At which share of Cd replaced by Zn does CdO (P6_3/mmc) attain a lattice parameter a of 3.795 Å within 0.020 Å? I address this question with HSE06 in VASP 6.6.1. The settings available to me were 0, 16.7, 50, 83.3 and 100 %, and I have no results in between.

The initial run at 83.3 % gives a value of 3.502 Å. Since the result is too low and one run does not indicate the direction, I add a run at 100 %, which gives 3.436 Å. From a linear estimate based on the last two runs, I expect the target near 9 %. I run the closest available setting, 16.7 %, and obtain 3.794 Å. This is close enough to 3.795 Å to meet the tolerance, and I stopped there.